# Tuning the density of W2Mo (Fmmm) through the strain along [100] under uniaxial stress

The question is at which strain along [100] under uniaxial stress the density of W2Mo (Fmmm) reaches 16.008 g/cm³, within 0.020 g/cm³. It is answered by PBE calculations in CP2K. Runs can be performed at the following settings only: -3, -1.5, 0, +1.5 and +3 %.

At 0 %, a value of 16.054 g/cm³ is found in the first run. It is known that stretching a crystal usually lowers its density. With the current value too high, the search was therefore moved to +1.5 %, which gave 15.945 g/cm³. A setting that meets the tolerance was not found. The results at 0 % and +1.5 %, which are neighbours among the available settings, lie on either side of 16.008 g/cm³, and the one at 0 % is closest, with 16.054 g/cm³. By linear interpolation, 16.008 g/cm³ would be reached at about +0.6 %.